Which of 13 crystals of space group Pm comes to a band gap of 4.84 eV, within 0.20 eV, was determined through successive LAK calculations in VASP, one candidate per run. The crystal structures used in these calculations had previously been relaxed with LDA. The candidates are listed below together with their known mean atomic masses.

<table>
<tr><th>candidate</th><th>mean atomic mass (u)</th></tr>
<tr><td>YSc6InN8</td><td>37</td></tr>
<tr><td>Ni4PtGe3</td><td>81</td></tr>
<tr><td>HfSi4GeN8</td><td>34</td></tr>
<tr><td>Si2GeN4</td><td>26</td></tr>
<tr><td>PdPt3Si3Ge</td><td>106</td></tr>
<tr><td>SiGe5N8</td><td>36</td></tr>
<tr><td>Si5GeN8</td><td>23</td></tr>
<tr><td>CoNiSiGe</td><td>55</td></tr>
<tr><td>Zr2Ni2SiGe3</td><td>68</td></tr>
<tr><td>Ni3PtSi3Ge</td><td>66</td></tr>
<tr><td>Ta3VO10</td><td>54</td></tr>
<tr><td>YSc6GaN8</td><td>34</td></tr>
<tr><td>NbNi4Ge3</td><td>68</td></tr>
</table>

Earlier results for crystals of space group Pm show that those with a higher mean atomic mass mostly have a smaller band gap, and this trend guided the choice.

The search begins with CoNiSiGe, which gives 0.00 eV. The value being too low, the search turns to Si5GeN8, which has a lower mean atomic mass (23 u). Its calculated value is 5.14 eV. A linear estimate from the two latest results places the target near a mean atomic mass of 25 u. The nearest remaining crystal is Si2GeN4 (26 u), which yields 4.80 eV. This crystal is therefore the one that was sought, and the search ended there.